The aim is to find the share of Br replaced by I at which LiBr (rock salt) has a transverse speed of sound of 1.95 km/s (within 0.02 km/s), using LDA calculations carried out with Quantum ESPRESSO. Only the settings 0, 25, 75 and 100 % were accessible in the calculations.

Starting at 0 %, the calculation yields 2.39 km/s. The first run was made at one end of the available range, and its result was too high. Only settings on one side of it therefore remain, and the next run uses 25 %, which gives 2.23 km/s. A linear estimate from the last two points puts the target near 69 %, so the next run is at 75 %, the closest available setting. It yields 2.01 km/s. A straight line through the last two runs reaches the target at about 89 %. The nearest available setting is 100 %, which gives 1.94 km/s. This lies within the tolerance, so the search ends here.